**Looking among crystals of two elements for one with a given transverse speed of sound**

Which of these 11 crystals of two elements has a transverse speed of sound of 3.657 km/s, give or take 0.080 km/s? One candidate at a time, PET-OMat-S calculations in UPET answer that. Here is the mean nearest-neighbour distance for each candidate, taken from earlier calculations:

```
candidate	structure	mean nearest-neighbour distance (Å)
V3Cu	Pm-3n	2.4210
FeB2	P6/mmm	1.9077
Zr3Hf	Cu3Au type	3.1929
InSb	wurtzite	2.8717
NiAg	P-3m1	2.5752
CoAu	P4/mmm	2.7179
CoCu3	C2/m	2.4986
TaW7	P2/m	2.7543
GdTl3	Cu3Au type	3.4054
SiGe	I2_12_12_1	2.4013
Cu8Ru	I4/mmm	2.5524
```

For crystals of two elements, earlier results suggest that a larger mean nearest-neighbour distance usually comes with a lower transverse speed of sound, so the choice follows that trend.

A first run on CoAu yields 1.806 km/s. Too low. Moving to a smaller mean nearest-neighbour distance, the next candidate is FeB2 at 1.9077 Å, giving 4.155 km/s. Since the result is above the target, I picked SiGe, with a larger mean nearest-neighbour distance of 2.4013 Å, and got 3.708 km/s. This crystal matches 3.657 km/s within tolerance, which ends the search.